The biaxial strain in the (110) plane at which B2PN (I-42d) reaches the volume per atom I was after

My question here is simple: what biaxial strain in the (110) plane brings the volume per atom of B2PN (I-42d) to 8.612 Å³, give or take 0.010 Å³? To find out, I ran PBEsol calculations in VASP. Only the following settings could be computed: 0, +0.5, +1 and +1.5 %.

I started at +0.5 % and got 8.574 Å³. So far the value was too low. It is well established that stretching a crystal usually gives it more volume, so the next setting to try was +1 %, and it gave 8.648 Å³. In the end no setting did the job. +0.5 % and +1 % are neighbours in the range, and the target of 8.612 Å³ lies between their results, but neither lands within the tolerance. The closer of the two is +1 %, with 8.648 Å³. A straight line between them would reach the target at about +0.76 %.